The task is to find which of 14 crystals that contain arsenic has a minimum direct gap of 0.729 eV, within 0.070 eV. The minimum direct gap is calculated for one candidate at a time, with PBE+D3 in CP2K. The structures used here come from an earlier relaxation with PBEsol. Each candidate appears below with its known mean atomic mass.

\begin{tabular}{lr}
\hline
candidate & mean atomic mass (u) \\
\hline
AlGaInAs3 (Imm2) & 73 \\
Si2As2O (Cmc2\_1) & 44 \\
GaB3SbAs3 (R3m) & 56 \\
Al2SbAs (P3m1) & 63 \\
GaAs (wurtzite) & 72 \\
K3Na3Cu6As4 (Cm) & 54 \\
GaIn3As2P2 (Cm) & 78 \\
Al5As4P (R3m) & 47 \\
Al3GaIn3As7 (R3m) & 73 \\
Ca4As2O (I4/mmm) & 47 \\
AlGa4As5 (Imm2) & 68 \\
AlGaSbAs (R3m) & 73 \\
Ga8As7P (P3m1) & 70 \\
Al2AsP (R3m) & 40 \\
\hline
\end{tabular}

For crystals that contain arsenic, earlier results link mean atomic mass and minimum direct gap. A higher value of one mostly comes with a lower value of the other. The choice of candidates follows this.

The first candidate is Al5As4P. Its minimum direct gap comes out as 2.076 eV.

This result is too high. A crystal with a higher mean atomic mass is therefore next. This is GaAs, with a mean atomic mass of 72 u. It gives 0.356 eV.

By a straight line through the last two points, the target lies near a mean atomic mass of 67 u. Of the candidates left, AlGa4As5 is closest, with 68 u. It yields 0.626 eV.

A linear estimate from the last two results gives a mean atomic mass of about 66 u. The closest remaining candidate is Al2SbAs, with 63 u. Its result is 0.306 eV.

For Al2SbAs, the value went the wrong way. The mean atomic mass alone does not decide the outcome. The search continues. With the value too low, the next candidate is GaB3SbAs3, with a lower mean atomic mass (56 u). It yields 0.206 eV.

GaB3SbAs3 does not follow the rule of thumb. Its result lies further from the target. Clearly the mean atomic mass is not the whole story, and the search continues. Since the result lies below the target, a crystal with a lower mean atomic mass is taken next: K3Na3Cu6As4, at 54 u, which gives 0.707 eV.

The target of 0.729 eV is reached within the tolerance. This crystal is the answer, found after six runs.